Which biaxial strain in the (10-10) plane brings the strain normal to the plane of CdTe (wurtzite) to -1.6 %, give or take 0.2 %? Runs with PBEsol in GPAW 26.7.0 settle it. The available runs cover -1.6, -0.8, +0.8 and +1.6 % and nothing in between.

Starting from -1.6 %, the calculation gives 1.7 %. The value so far is too high. Since a crystal that is stretched in a plane usually gets thinner across it, the next setting to try is +0.8 %, which gives -0.8 %. Treating the change between the last two runs as linear, we expect the target near +1.57 %. The run at +1.6 %, the nearest available, gives -1.6 %. The value meets the target of -1.6 % within the tolerance. The search is complete after three runs.